Which of 11 crystals of three elements has a transverse speed of sound of 1.60 km/s, within 0.10 km/s? The transverse speed of sound is calculated for one candidate at a time with MACE-MPA-0 in MACE 0.3.16.

The following values of mean nearest-neighbour distance come from earlier calculations on the candidates.

| candidate | structure | mean nearest-neighbour distance (Å) |
|---|---|---|
| Zn5CoO6 | Cm | 1.999 |
| NbVMn | Imma | 2.585 |
| TaPO5 | P4/nmm | 1.621 |
| MnInCo2 | Heusler | 2.608 |
| Hf2Ta3N5 | R-3m | 2.222 |
| Mg6CdO7 | R-3m | 2.145 |
| Hf2NiIr | P4/mmm | 2.788 |
| ScNbPt2 | Amm2 | 2.722 |
| Co4NiCu | Cm | 2.453 |
| W2Si3Ge | I4_1md | 2.614 |
| Cu2PdSn | P2_1/m | 2.639 |

Among crystals of three elements, a larger mean nearest-neighbour distance has mostly gone with a lower transverse speed of sound in earlier results, and the search uses this as a guide.

1. The first candidate is Mg6CdO7, with a transverse speed of sound of 4.67 km/s.
2. The result is above the target. The next candidate, Hf2NiIr, has a larger mean nearest-neighbour distance of 2.788 Å and gives 1.39 km/s.
3. By a linear estimate from the last two results, the target lies near a mean nearest-neighbour distance of 2.747 Å. The closest remaining candidate is ScNbPt2 (2.722 Å), which gives 1.59 km/s.

That matches the target of 1.60 km/s, and the search stops with this crystal.